**Adjusting strain along [0001] under uniaxial stress to reach a target mean nearest-neighbour distance in Zr3CN (R-3)**

We want the strain along [0001] under uniaxial stress at which Zr3CN (R-3) has a mean nearest-neighbour distance of 2.2900 Å, with a tolerance of 0.0009 Å. Each run is an r2SCAN calculation in VASP 6.6.1. Only the following settings can be used in a run: -1.6, -0.8, 0, +0.8 and +1.6 %.

We start at -0.8 %. The result is 2.2855 Å.

The next run uses +0.8 % and gives 2.2950 Å. This choice follows from two facts: the value so far is too low, and stretching a crystal usually moves its atoms apart.

A straight line through the last two runs reaches the target at about -0.04 %. The nearest available setting is 0 %, and it gives 2.2902 Å.

No further runs are needed, because this value is within the tolerance. In total, the search took three runs.

The following table summarizes every run above, listed in the sequence in which it was done.

| strain (%) | mean nearest-neighbour distance (Å) |
|---|---|
| -0.8 | 2.2855 |
| 0.8 | 2.2950 |
| 0 | 2.2902 |